The aim is to find, among 11 crystals of two elements, one whose volume per atom equals 37.0 Å³ within 1.0 Å³. Candidates are calculated one at a time with PBE, using VASP. For each candidate, the mean atomic mass is available in advance, as listed below.

```
candidate             mean atomic mass (u)
NaCu (rock salt)                     43.27
Sr2Ga (rutile)                       81.65
Nd4O (Cmcm)                         118.59
Sb3Se (Cmmm)                        111.06
Al2Cu (antifluorite)                 39.17
B3P (Cu3Au type)                     15.85
InSb3 (ReO3 type)                   120.03
Er4Cl (P4/mmm)                      140.90
Ag3Cl (Cu3Au type)                   89.77
Zn2O3 (Fd-3m)                        35.75
W3Ge2 (R-3m)                        139.36
```

The choice of candidates follows a trend from earlier results for crystals of two elements: a higher mean atomic mass mostly comes with a larger volume per atom.

The calculation begins with Al2Cu and yields 16.2 Å³. The value is too low. We therefore turn to Sb3Se, whose mean atomic mass is higher at 111.06 u, and obtain 26.0 Å³. Since the result falls short of the target, the next candidate has a higher mean atomic mass. This is Er4Cl (140.90 u), which gives 36.8 Å³. It is the crystal that was looked for, and the search ends here.